Searching crystals that contain aluminium for a wanted shear modulus

Using SevenNet with SevenNet-l3i5+D3(BJ), I went through 16 crystals that contain aluminium one at a time to find one with a shear modulus of 52.5 GPa, within 4.0 GPa. Here is the volume per atom for each candidate, taken from earlier calculations.

| candidate | structure | volume per atom (Å³) |
|---|---|---|
| ScAl3O6 | R3 | 9.3 |
| AlGaCu2O4 | P-3m1 | 10.5 |
| Zn2AlIn3O8 | R-3m | 12.2 |
| Sc3AlInN5 | Cm | 11.0 |
| AlGaBi2O6 | R3 | 11.5 |
| Al4In4Sb4AsP3 | R3m | 27.8 |
| Al2CO | Ima2 | 11.3 |
| Sc3AlIn2N6 | Cm | 11.4 |
| Al5GaN6 | R3 | 10.6 |
| AlGaSbAs | R3m | 25.4 |
| Al2Ga6TeSe7 | P3m1 | 25.3 |
| ScAlO3 | R3 | 10.1 |
| AlIn2P3 | P3m1 | 23.6 |
| YSc2AlO6 | P-6m2 | 12.4 |
| Sc2AlGaSe6 | Cm | 22.7 |
| Y2Al3GaIn2O12 | R3 | 11.2 |

Earlier results for crystals that contain aluminium show that those with a larger volume per atom mostly have a lower shear modulus. That guides which candidate to try. Starting with Zn2AlIn3O8, the calculated shear modulus is 63.5 GPa. The result is above the target, so the next candidate should have a larger volume per atom. YSc2AlO6 has 12.4 Å³ and comes out at 52.8 GPa. That matches the target of 52.5 GPa, and the search is done after two runs.